This brief looks for the share of Zn replaced by Cd at which ZnO (zinc blende) has a volume per atom of 11.7 Å³, to within 0.2 Å³. The calculations use AM05 and are run with SIESTA 5.4.2. For reference, the available settings are 0, 25, 50 and 75 %, and no others.

The search starts at 50 %, with a result of 13.8 Å³. This is too high. One run does not show which way to go, so a second run is made at 75 %. It gives 14.9 Å³. A linear estimate based on the two most recent runs points to about 2 %. Running at the nearest setting, 0 %, gives 11.8 Å³. This falls within the tolerance, so the search is complete.